Among 10 crystals of three elements, a crystal is sought whose longitudinal speed of sound equals 3.786 km/s, within 0.200 km/s. Each candidate is calculated in turn with SevenNet-0 in SevenNet.

The following table lists the mean nearest-neighbour distance of each candidate, known from earlier calculations.

```
candidate  structure  mean nearest-neighbour distance (Å)
Ti3VC4         Pm-3m                               2.1467
AlCuSe2       Pmn2_1                               2.3711
Zr2TlC      P6_3/mmc                               2.5428
Hf3Pd2Si3       Cmcm                               2.5257
Hg5Te3Se2         Cm                               2.7774
YZrB4           Immm                               2.1085
Ni2Pt12Ru       I4/m                               2.7113
Al4As3P           Cm                               2.4283
Al2PN            R3m                               2.0121
TaInO4          P2/c                               1.9797
```

Guided by earlier results for crystals of three elements, in which a larger mean nearest-neighbour distance mostly came with a lower longitudinal speed of sound, the search picks its candidates accordingly.

First in line is TaInO4. Its calculated longitudinal speed of sound is 5.539 km/s.

Because the last result is too high, Ti3VC4 is chosen next for its larger mean nearest-neighbour distance, 2.1467 Å. It yields 10.065 km/s.

Against expectation from the mean nearest-neighbour distance, the value for Ti3VC4 lies further from the target. Other factors evidently play a part, and the search continues. A larger mean nearest-neighbour distance is needed after this high result, and Hg5Te3Se2, at 2.7774 Å, is calculated next, giving 2.490 km/s.

A linear estimate puts the target at a mean nearest-neighbour distance of about 2.6695 Å. Of the remaining crystals, Ni2Pt12Ru is nearest, at 2.7113 Å, and it yields 3.860 km/s.

Since its value falls within the tolerance, this crystal is the one sought.